I look among 15 crystals of three elements for one with a Debye temperature of 299.40 K within 10.00 K, calculating each candidate in turn with MACE-MPA-0 in MACE. Earlier calculations provide the volume per atom for each candidate, as follows.

| candidate | structure | volume per atom (Å³) |
|---|---|---|
| Al3As2P | Imm2 | 22.42 |
| GaAuSe2 | R3m | 27.43 |
| VWAs2 | P-3m1 | 15.52 |
| Hf3NbO8 | Pm-3m | 10.82 |
| Mg3Cu4O7 | R3m | 11.94 |
| Li5TaSe5 | C2/m | 21.34 |
| CoCu2Pt | P4mm | 12.84 |
| Zr3Hf4N7 | R-3m | 11.91 |
| MgZn3O4 | Pm-3m | 10.08 |
| Co4NiCu3 | P2 | 11.31 |
| NbAlC2 | P4/mmm | 10.98 |
| Zr2CuOs | P4/mmm | 17.72 |
| ZrV4N5 | R-3m | 9.30 |
| Mg4ZnS5 | C2/m | 17.50 |
| Mg2ZnPd | P4/mmm | 16.74 |

I chose candidates with this in mind: among crystals of three elements, earlier results show that the Debye temperature is mostly lower where the volume per atom is larger.

1. My first calculation is for CoCu2Pt and gives 344.27 K.
2. That is too high, so I take a crystal with a larger volume per atom next: VWAs2, with 15.52 Å³. It gives 451.79 K.
3. The result for VWAs2 moved away from the target, against the rule of thumb, so the volume per atom is not all that counts. I continue the search. To bring the value down, I pick Li5TaSe5, with a larger volume per atom (21.34 Å³), and get 231.20 K.
4. A linear estimate gives a volume per atom of about 19.54 Å³. The nearest remaining candidate is Zr2CuOs with 17.72 Å³, and its result is 290.71 K.

It matches the target of 299.40 K, so the search ends with this crystal.